Here the question is at which biaxial strain in the (110) plane the minimum optical phonon frequency of ZrHf3O8 (P-4m2) comes to 54.50 cm⁻¹ (within 1.00 cm⁻¹). Calculations with PBEsol in VASP 6.6.1 provide the answer. Runs are available at -3, -2, -1 and 0 % and at no other settings.

A first run at 0 % returns 38.80 cm⁻¹. Because the first run was already at a limit of the range and came out too low, the remaining choices all fall on one side. -1 % was next in line and produced 47.38 cm⁻¹. The linear estimate based on the last two runs is about -1.8 %. Running at -2 %, the nearest setting on offer, gives 54.05 cm⁻¹. This is within the tolerance of the target value, so the search ends here after three runs.

All of the runs described above are summarised in the following table, in chronological order.

<table>
<tr><th>strain (%)</th><th>min. optical phonon at Γ (cm⁻¹)</th></tr>
<tr><td>0</td><td>38.80</td></tr>
<tr><td>-1</td><td>47.38</td></tr>
<tr><td>-2</td><td>54.05</td></tr>
</table>